Task: set the pressure so that the lattice parameter b of GeSn2C2 (Imm2) is 2.972 Å, within 0.001 Å. Method: LDA. Program: SIESTA. Runs are possible only at 0, 0.5, 1 and 1.5 GPa.

The search starts at 0 GPa. The result is 2.976 Å. The value is too high. We know that pressure usually shortens the lattice parameters. So we move to 0.5 GPa. The result is 2.972 Å. This is close enough. The search stops.